**ZrHfSe4 (single layer): biaxial strain in its plane required for a specified ionisation energy**

Calculations with HSE06@PBE in GPAW are used to find the biaxial strain in its plane at which ZrHfSe4 (single layer) has an ionisation energy of 6.09 eV, within 0.02 eV. The crystal structures were relaxed beforehand with a different method, PBEsol. The set of permitted settings is limited to 0, +1, +2 and +3 %.

At 0 %, the first run yields 5.88 eV. Only settings on one side of the first run remain, since that run sat at the end of the range and fell below the target. Running +2 % gives 6.10 eV. This value is close enough to the target, and the search stops here.